A search among films with (110) faces for a given ionisation energy

The task is to find, among 12 films with (110) faces, one with an ionisation energy of 3.46 eV ± 0.08 eV. Candidates are calculated one by one with PBEsol in GPAW 26.7.0. Earlier calculations give the band gap for each candidate. They are listed below.

| candidate | crystal structure | film | band gap (eV) |
|---|---|---|---|
| KF(110) | rock salt | 3.8 Å | 4.955 |
| LuAuSn(110) | half-Heusler | 4.6 Å | 0.241 |
| Sn4Pb2Te3Se3(110) | P2/m | 3.8 Å | 0.247 |
| SiO2(110) | – | 11 Å, O at the surface | 3.786 |
| CuInS2(110) | I-42d | 3.9 Å | 1.390 |
| AlP(110) | zinc blende | 7.7 Å | 1.325 |
| BaTe(110) | rock salt | 9.8 Å | 1.471 |
| CdGeAs2(110) | I-42d | 16.8 Å | 0.529 |
| SiC(110) | zinc blende | 9.2 Å, H-capped | 1.901 |
| LiZn2CuP2(110) | – | 8 Å, Cu at the surface | 0.590 |
| SrSe(110) | rock salt | 19.7 Å | 1.720 |
| ScN(110) | rock salt | 6.3 Å | 0.869 |

Earlier results on films with (110) faces give a trend. Where the band gap is larger, the ionisation energy is mostly higher. The choice of candidate follows it.

1. First comes BaTe(110), with an ionisation energy of 4.05 eV.
2. The result lies above the target. Next is ScN(110), with a smaller band gap of 0.869 eV. It gives 3.49 eV.

This crystal matches the target. The search ends after two runs.